This memo tracks a search over 12 crystals that contain scandium. Target band gap: 0.89 eV, within 0.20 eV. Runs use rSCAN in VASP 6.6.1, one crystal at a time. Structures were not relaxed in these runs. They had been relaxed earlier with PBE. The mean atomic mass of each candidate is already known:

\begin{tabular}{lrr}
\hline
candidate & structure & mean atomic mass (u) \\
\hline
Sc2Al2BN5 & R3m & 22 \\
ScNbO4 & P-4m2 & 34 \\
ScTaFe3Pt3 & P-4m2 & 122 \\
ScAlO3 & R32 & 24 \\
ScGaO3 & P6\_3/mmc & 33 \\
ScAl2GaB2N6 & Cm & 23 \\
ScPdRu & Imma & 84 \\
ScTaV4 & F-43m & 72 \\
YSc6InN8 & C2/m & 37 \\
Sc3Al2InN6 & P4mm & 32 \\
ScHf2Nb & Pmm2 & 124 \\
LaScAl2O6 & P-3m1 & 33 \\
\hline
\end{tabular}

Earlier results on crystals that contain scandium are used here. In that group, the band gap is mostly smaller where the mean atomic mass is higher. Start: ScAlO3, with a band gap of 4.93 eV. Too high. We choose ScTaFe3Pt3, with a higher mean atomic mass of 122 u. It gives 0.00 eV. The result is below target. We move to a lower mean atomic mass and pick ScPdRu (84 u). Result: 0.00 eV. Too low. Next is a crystal with a lower mean atomic mass: ScTaV4, at 72 u. It gives 0.00 eV. Too low, so we look for a lower mean atomic mass. YSc6InN8 has 37 u. It gives 0.79 eV. This crystal fits the target 0.89 eV. The search ends here, after five runs.